For LiCdAs (half-Heusler), the share of Cd replaced by Zn is varied until the band gap comes to 0.35 eV within 0.03 eV. Runs use GPAW with rSCAN. Before these calculations, each structure was relaxed with PBE. Only the settings 0, 25, 50, 75 and 100 % are available for runs.

The first run, at 100 %, gives 1.01 eV. Result of the first run, at the edge of the range: too high. The search therefore moves to the only side left and runs 75 %, obtaining 0.79 eV. A straight line through the last two runs reaches the target at about 25 %. The nearest available setting, 25 %, gives 0.45 eV. The last two runs give a linear estimate of about 10 %, so the next run is at 0 %, the nearest available setting. It gives 0.29 eV. The search ends without a match: the results for 0 % and 25 %, adjacent settings, lie on either side of 0.35 eV, yet both miss the tolerance. 0 % comes closest, giving 0.29 eV. Interpolating linearly between them gives about 9 %.